**Among crystals of four elements: finding a crystal with a given elastic constant C33**

Among 12 crystals of four elements, we looked for one with an elastic constant C33 of 246.82 GPa, within 10.00 GPa. The elastic constant C33 was calculated with PET-OMat-S in UPET, candidate by candidate.

Earlier calculations gave the volume per atom of each candidate. The table lists them.

\begin{tabular}{lrr}
\hline
candidate & structure & volume per atom (Å³) \\
\hline
In3BSbP3 & P3m1 & 24.548 \\
Sr2LaFeO6 & R-3 & 14.388 \\
SmTi2AlN & P4/mmm & 17.214 \\
BaCaLi2As2 & P-3m1 & 23.942 \\
TaNbMoC2 & R3m & 12.548 \\
ZrTiMoN3 & P3m1 & 10.585 \\
CoPtRu2Si8 & R3m & 14.882 \\
Li2MnZnO4 & P-6m2 & 10.572 \\
Ti2NbCN2 & I4/mmm & 10.314 \\
ScNi2RuO6 & R3 & 10.876 \\
GaCu2AgSe4 & I-42m & 23.013 \\
AlGa5SbAs5 & P3m1 & 24.768 \\
\hline
\end{tabular}

Among crystals of four elements, a larger volume per atom had mostly gone with a lower elastic constant C33 in earlier results. We used this to choose. The first candidate was ZrTiMoN3. Its elastic constant C33 came out as 364.11 GPa. This was too high. We picked CoPtRu2Si8, with a larger volume per atom of 14.882 Å³. The result was 217.86 GPa. We drew a straight line through the last two results. It reached the target at a volume per atom of about 14.031 Å³. The closest remaining candidate was Sr2LaFeO6 (14.388 Å³). It gave 165.85 GPa. Sr2LaFeO6 did not follow the rule. Its result moved away from the target. Volume per atom alone did not decide the outcome. We continued. To bring the result up, ScNi2RuO6 is calculated next, with a smaller volume per atom of 10.876 Å³. It gives 247.46 GPa. This crystal met the target of 246.82 GPa. The search ended.